The pressure at which Cr3MoO8 (Cmmm) reaches a target lattice parameter c

We ask at which pressure the lattice parameter c of Cr3MoO8 (Cmmm) reaches 5.915 Å within 0.002 Å, and answer this with PBE calculations in Quantum ESPRESSO 7.5. We compute this quantity only at 0, 1.5, 3 and 6 GPa.

The first run, at 0 GPa, gives 5.924 Å.

Because pressure usually shortens the lattice parameters and the present value is too high, we choose 1.5 GPa as the next setting. It gives 5.915 Å. This result lies within the tolerance, and the search ends.